Which of 14 crystals of space group C222 has a mean nearest-neighbour distance of 2.908 Å, within 0.040 Å? We calculate the mean nearest-neighbour distance with PBE in VASP, one candidate at a time.

Here is the mean atomic mass of each candidate. These values are already known.

```
candidate,mean atomic mass (u)
Zn3SeS2,56.54
YSc4Ga2InN8,39.69
NbMo2Ge6,80.07
Ti2NbSi6,39.68
TiCr2Si6,35.60
Ti3NbO8,30.37
ZrTaW2Si8,72.04
GePb2O6,64.78
Al3As2P,43.63
V2Cl,45.78
GeC2O6,21.41
YNb2V4Sn6,91.60
ZrTi3Si8,38.29
In8CuAg3,108.81
```

To choose, we use what earlier results show for crystals of space group C222. Those with a higher mean atomic mass mostly have a larger mean nearest-neighbour distance as well. Our first calculation is for Ti3NbO8. It gives 1.970 Å. This is too low, so we go to a crystal with a higher mean atomic mass. That is YNb2V4Sn6, with 91.60 u. Its result is 2.853 Å. The result is too low. We move to a higher mean atomic mass and take In8CuAg3 (108.81 u). It gives 2.905 Å. This is the crystal we were looking for.